**Tuning the volume per atom of AlP (zinc blende) by changing the share of Al replaced by B**

Our goal was a volume per atom of 17.759 Å³, within 0.400 Å³, for AlP (zinc blende). The question was which share of Al replaced by B gave this, and we found out by calculation with PBEsol in the unnamed code. We restricted ourselves to 0, 25, 50, 75 and 100 %, because no calculations could be carried out at any other setting.

We began with a run at 50 %, which gave 15.696 Å³.

That was too low. To learn which way the value changed, we ran a second calculation at 25 %, which gave 17.991 Å³. Since this was close enough to the target of 17.759 Å³, no further runs were needed.